This search concerned the biaxial strain in the (0001) plane needed for Al2Ga3In3As8 (P3m1) to reach a volume per atom of 26.36 Å³, within 0.10 Å³. The volume per atom was calculated with PET-OMat-S, using UPET 0.3.1. Runs were possible at -2.4, -1.2, 0, +1.2 and +2.4 % and at no intermediate or further settings.

The first run, at 0 %, gave 25.88 Å³. The value so far was too low. Since stretching a crystal usually gives it more volume, the next run used +2.4 %, which gave 26.87 Å³.

Drawing a straight line through the last two results placed the target near +1.2 %. The closest setting available was +1.2 %, and it gave 26.37 Å³. The search was therefore finished, having reached 26.36 Å³ within the tolerance.